Finding the biaxial strain in the (110) plane that gives AlBN2 (P-4m2) a chosen strain normal to the plane

At what biaxial strain in the (110) plane is the strain normal to the plane of AlBN2 (P-4m2) equal to 0.925 %, within 0.200 %? PET-OMAD-S calculations in UPET 0.3.1 give the answer. Runs are possible only at the following settings: -2, -1, +1 and +2 %.

Starting at -2 % gives 1.821 %.

So far the result is too high. Because a crystal that is stretched in a plane usually gets thinner across it, the search moves to +1 %, which gives -0.946 %.

The last two results, joined by a straight line, hit the target at about -1.0 %. A run at -1 %, the nearest setting, gives 0.936 %.

The result lies within the tolerance, so no further run is needed.

Below are the runs in sequence, as described above.

```json
[
  {"strain (%)": -2, "normal strain (%)": 1.821},
  {"strain (%)": 1, "normal strain (%)": -0.946},
  {"strain (%)": -1, "normal strain (%)": 0.936}
]
```